Target: a work function of 4.8 eV, within 0.1 eV. Candidates: 12 films with (311) faces. Method: PBEsol in VASP, one crystal per run. From earlier calculations, the mean nearest-neighbour distance of each candidate is already known:

```
candidate      crystal structure                     film  mean nearest-neighbour distance (Å)
Pd(311)                      fcc                   10.5 Å                               2.6809
Au(311)                      fcc                    6.2 Å                               2.7748
NiSi2(311)              fluorite                    8.1 Å                               2.2886
Ti2Al7(311)                    –  11 Å, Ti at the surface                               2.7072
Al(311)                      fcc                    8.5 Å                               2.7544
Cu(311)                      fcc                   10.7 Å                               2.4732
La(311)                      fcc                   10.8 Å                               3.5055
Al7Ag2(311)                    –  11 Å, Ag at the surface                               2.7124
InAu2Ge3(311)                  –   8 Å, In at the surface                               2.6013
Mg(311)                      fcc                    5.4 Å                               3.0466
NiCu2(311)              fluorite                   11.4 Å                               2.3101
AlAu2Ge3(311)                  –   8 Å, Al at the surface                               2.5817
```

Among films with (311) faces, a larger mean nearest-neighbour distance has mostly gone with a smaller work function in earlier results, and this guides which candidate to try next. The calculation for La(311), our first candidate, returns 3.0 eV. The result falls short, so we pick AlAu2Ge3(311), with a smaller mean nearest-neighbour distance of 2.5817 Å. Its result is 4.4 eV. A straight line through the last two results suggests a mean nearest-neighbour distance near 2.3178 Å. NiCu2(311), at 2.3101 Å, is the nearest remaining candidate and yields 4.5 eV. To bring the value up toward the target, we try a smaller mean nearest-neighbour distance. NiSi2(311), at 2.2886 Å, gives 5.0 eV. Where this leaves us: the wanted crystal should have a mean nearest-neighbour distance no lower than 2.2886 Å and no higher than 2.3101 Å. No candidate left untried meets that condition, so the search is closed after four runs. The best result was 5.0 eV, obtained for NiSi2(311).